For SiGe5N8 (R-3m), I'm looking for the biaxial strain in the (0001) plane that gives a strain normal to the plane of 0.72 % ± 0.08 %, using PET-OMat-S+D3(BJ) in UPET 0.3.1. The runs are limited to the following settings: -3, -1.5, +1.5 and +3 %.

Starting at +1.5 % gives -0.37 %.

The value so far is too low. Since a crystal that is stretched in a plane usually gets thinner across it, the next run goes to -3 %, which gives 0.74 %.

This one is inside the tolerance, and the search ends with two runs.

If one wanted exactly 0.72 %, interpolation points to about -2.92 %.